Which of 12 crystals of space group P4/mmm has a density of 12.770 g/cm³, within 0.200 g/cm³? The density is calculated with PBE+D3(BJ) in CP2K 2026.2, one candidate at a time.

Each candidate is listed below with its known mean atomic mass.

| candidate | mean atomic mass (u) |
|---|---|
| Mg3ZnO4 | 25.3 |
| CsRbCl2 | 72.3 |
| CsK3 | 62.6 |
| Sn2AsP | 85.8 |
| CsRbBr2 | 94.5 |
| InSn | 116.8 |
| Na2ClF | 25.1 |
| Li2AgN | 33.9 |
| InAu | 155.9 |
| CsRbI2 | 118.0 |
| KInSn2O6 | 48.7 |
| CsRbF2 | 64.1 |

Earlier work on crystals of space group P4/mmm shows a trend. A higher mean atomic mass mostly comes with a higher density. The next candidate is chosen with this in mind. We start with CsRbI2. The calculated density is 4.303 g/cm³. This is too low. So a crystal with a higher mean atomic mass is next: InAu, with a mean atomic mass of 155.9 u. It gives 12.716 g/cm³. The crystal matches the target within the tolerance. The search ends.